Here the task is to find the strain along [001] under uniaxial stress that brings the mean nearest-neighbour distance of Ni3PdSi4 (Pm) to 2.298 Å, with a tolerance of 0.001 Å. The runs are done with PBEsol in Quantum ESPRESSO 7.5. Runs are possible at 0, +1.2, +2.4 and +3.6 %, and at no other settings.

My first calculation is at +3.6 %. It gives 2.308 Å. The value so far is too high. Since stretching a crystal usually moves its atoms apart, I move to +2.4 %, which gives 2.304 Å. The value moved towards the target without reaching it, so I go further, to +1.2 %. It gives 2.301 Å. The linear estimate from the last two runs is about 0.0 %. The nearest setting I can use is 0 %, and there I obtain 2.297 Å. That is within the tolerance, so I stop here.